We look for the share of Se replaced by Te at which ZnSe (zinc blende) has a density of 5.48 g/cm³. A deviation of up to 0.02 g/cm³ is accepted. Each run is a PBEsol calculation with VASP 6.6.1. Runs are only possible at 0, 25, 50, 75 and 100 %.

Starting point: 75 %. This gives 5.66 g/cm³. The result lies above the target. A second run at 50 % should show the direction. It gives 5.58 g/cm³.

A straight line through the last two runs reaches the target at about 19 %. The nearest available setting is 25 %, which gives 5.47 g/cm³. That is within the tolerance of the target. The search ends here.